This search covers 13 crystals that contain ruthenium. The goal is a volume per atom of 15.216 Å³, within 0.200 Å³. Candidates are calculated one at a time with PET-OMat-S in UPET. For all candidates, the mean atomic mass is known in advance. It is listed below.

| candidate | structure | mean atomic mass (u) |
|---|---|---|
| HfTi2RuO8 | P422 | 41.94 |
| AgRu | WC type | 104.47 |
| Co2NiRu3 | P-3m1 | 79.96 |
| TiNbAl3RhRu4 | Amm2 | 72.89 |
| Cd3CoAgRu3 | P4mm | 100.91 |
| Ru2SnPbO6 | P4/mmm | 62.40 |
| Ni6PtRu | Pmm2 | 81.04 |
| Ru4GeSn | P-6 | 99.27 |
| Ti3AlRu2 | P4/mmm | 62.12 |
| GdRu2Si2 | I4/mmm | 83.11 |
| CoRuSi4 | R-3m | 45.39 |
| CeFeRuP2 | I-4m2 | 71.80 |
| Ni3Pd2RuSi3 | Amm2 | 63.80 |

Among crystals that contain ruthenium, a higher mean atomic mass mostly goes with a larger volume per atom. This is known from earlier results. It guides the choice of candidates. CoRuSi4 is calculated first. Its volume per atom is 14.046 Å³. Too low. We move to a higher mean atomic mass and choose Ti3AlRu2 (62.12 u). The result is 15.077 Å³. The value agrees with 15.216 Å³ within the tolerance. So this crystal is the one we wanted.